At which pressure does the minimum direct gap of S (R-3) come to 2.051 eV, to within 0.060 eV? We answer this question with LDA calculations in ABINIT 10.8.3. The crystal structures used here had previously been relaxed with HSE06+D3. Calculations are available only at the following settings: 0, 2, 4 and 8 GPa.

We begin at 0 GPa, which yields 2.174 eV. The first run was made at the extreme setting, and the value obtained is too high. Only settings on one side remain, so 4 GPa is taken next. It gives 1.727 eV.

From a linear estimate based on the last two runs, the target should be reached at about 1.1 GPa. The run at 2 GPa, the nearest possible setting, gives 1.881 eV. The search ends without a suitable setting. The results for 0 GPa and 2 GPa, which are adjacent settings, lie on either side of 2.051 eV, yet neither is within the tolerance. Of the two, 0 GPa comes closest, giving 2.174 eV. Interpolating linearly between them, one would reach the target at about 0.8 GPa.